### Finding the pressure that gives Zr2HfGeO8 (Amm2) a chosen minimum direct gap

The task is to find the pressure at which Zr2HfGeO8 (Amm2) has a minimum direct gap of 5.088 eV. A result within 0.007 eV counts. We use PBE0@PBE in GPAW 26.7.0. A note on structures. These were relaxed with r2SCAN before the calculations here. The answer must come from the settings we can actually run. Those are 0, 1.5, 3, 4.5 and 6 GPa, and only those.

We begin with a run at 0 GPa. It returns 5.007 eV.

The first run sat at the edge of the available settings. Its result was too low, so every remaining candidate lies on one side. We try 1.5 GPa and get 5.051 eV.

From a straight line through the last two results, we expect the target near 2.8 GPa. The nearest setting on offer is 3 GPa. There we get 5.086 eV.

This is within the tolerance, and the search ends. In total we made three runs.